## Finding the strain along [001] under uniaxial stress that gives W4Te3Se5 (Cm) the wanted effective hole mass

The task here is to find the strain along [001] under uniaxial stress at which W4Te3Se5 (Cm) has an effective hole mass of 0.998 mₑ, allowing 0.004 mₑ either way. The calculations use PBE+D3(BJ) in the unnamed plane-wave code. The settings at which I am able to carry out runs are -0.75, 0, +0.75 and +1.5 %.

At 0 % the calculation gives 1.025 mₑ. That is too high, and a single run does not tell me which way to go, so I make a second run at +0.75 %. It gives 0.997 mₑ.

This is within the tolerance, so the search ends here. To hit 0.998 mₑ exactly, interpolation between the runs points to about +0.723 %.